### Selecting among crystals of three elements by band gap

Which of 13 crystals of three elements has a band gap of 1.3 eV, within 0.2 eV? The band gap is determined for one candidate at a time with VASP using mBJ. Before these calculations, all structures were relaxed using PBE.

The table below gives the mean atomic mass of each candidate, which is known beforehand.

```
candidate         mean atomic mass (u)
CsClO3 (R3m)                     43.27
HfSi2O6 (C2)                     36.74
K2MnTe2 (Ibam)                   77.67
LiScF4 (R-3m)                    21.31
Sc3InN4 (P2_1/m)                 38.21
TaSbO5 (C2/m)                    54.67
Ga3In5O12 (P1)                   48.76
MgCd3S4 (P3m1)                   61.22
ScIn3O6 (P-3m1)                  48.54
AlBiO4 (P3_121)                  49.99
RbClO3 (R3m)                     33.78
Cd2TeSe (P3m1)                  107.85
HfPbO3 (P4mm)                    86.74
```

The choice of candidates was guided by earlier results for crystals of three elements, in which a higher mean atomic mass is mostly accompanied by a smaller band gap.

Calculated first, Sc3InN4 has a band gap of 1.8 eV.

Too high a result leads next to CsClO3, whose mean atomic mass of 43.27 u is higher, and the calculation gives 7.0 eV.

That CsClO3 moves the result away from the target shows the limits of the rule of thumb, since the mean atomic mass is not all that counts. Because the last value is too high, Cd2TeSe is chosen next for its higher mean atomic mass of 107.85 u, yielding 1.4 eV.

This crystal is therefore the one that was sought, and the search ended there.